Screening crystals of 5 elements by volume per atom

Target: volume per atom of 24.687 Å³, tolerance 0.700 Å³, among 9 crystals of 5 elements. Volume per atom is computed per candidate, using PBEsol in VASP 6.6.1. Mean atomic mass is already known for all candidates:

\begin{tabular}{lrr}
\hline
candidate & structure & mean atomic mass (u) \\
\hline
TiNbVWO8 & Pm & 42.0 \\
AlGaIn2Sb2As2 & Cm & 90.0 \\
VNi2Pd3SiGe2 & Pm & 73.4 \\
Sn4Pb6Te6SeS3 & C2 & 132.9 \\
Al2In4Sb4PN & P-4m2 & 87.1 \\
ZnSnPb6Te5Se3 & Amm2 & 143.9 \\
Al4In4Sb3AsP4 & Cm & 70.7 \\
Ba2SrZr2Nb2O12 & R-3m & 48.6 \\
Mg2Sc2AlGaO8 & Pm & 25.9 \\
\hline
\end{tabular}

Earlier results on crystals of 5 elements show a trend: where mean atomic mass is higher, volume per atom is mostly larger. Candidates are chosen with this in mind.

Starting point Sn4Pb6Te6SeS3, result 29.745 Å³. This is too high, so a crystal with a lower mean atomic mass comes next: AlGaIn2Sb2As2, whose mean atomic mass is 90.0 u. It gives 28.494 Å³. The result is above target, so VNi2Pd3SiGe2, with a lower mean atomic mass of 73.4 u, is next. It gives 13.534 Å³. Linear estimate: mean atomic mass near 85.8 u. Al2In4Sb4PN, at 87.1 u, is nearest among those left and gives 27.405 Å³. After four runs, the search stops here. The trend in the results and the search rule place the wanted mean atomic mass between 73.4 u and 87.1 u, and no untried crystal has a value there. The nearest was Al2In4Sb4PN's, at 27.405 Å³.